Exercise: choosing from crystals that contain indium by maximum zone-centre phonon frequency without LO shift

We searched among 11 crystals that contain indium for one with a maximum zone-centre phonon frequency without LO shift of 323.0 cm⁻¹, within 20.0 cm⁻¹, calculating the maximum zone-centre phonon frequency without LO shift of one candidate at a time with MACE-MPA-0+D3(BJ) in MACE 0.3.16. Each candidate's bulk modulus had been calculated earlier. The values were as follows.

```
candidate     structure  bulk modulus (GPa)
In8As7P           I-42m                60.1
In2SeS              R3m                26.8
Al2InSbAs2           Cm                66.0
LaIn2SbO6         P-3m1               122.6
Ga2InSb2As           Cm                50.6
GaInCu2O4          P2/m               134.6
LiInI2Br2          P2/m                18.3
ScInO3              R3c               169.6
YInN2             P-4m2               102.9
Mg2In2Te2S3       P-3m1                33.7
Lu2AlGaIn2N6         Pm               205.5
```

For crystals that contain indium, earlier results indicated that a higher bulk modulus mostly went with a higher maximum zone-centre phonon frequency without LO shift. We used this to choose among the candidates.

We began with Ga2InSb2As and obtained 233.7 cm⁻¹. The last value fell short of the target, so Al2InSbAs2, with its higher bulk modulus of 66.0 GPa, was calculated next, giving 351.0 cm⁻¹. According to a straight line through the two latest points, the target corresponded to a bulk modulus near 62.3 GPa. We chose In8As7P, whose bulk modulus of 60.1 GPa came closest, and obtained 315.1 cm⁻¹. With the value inside the tolerance around the target of 323.0 cm⁻¹, this crystal was the answer, found after three runs.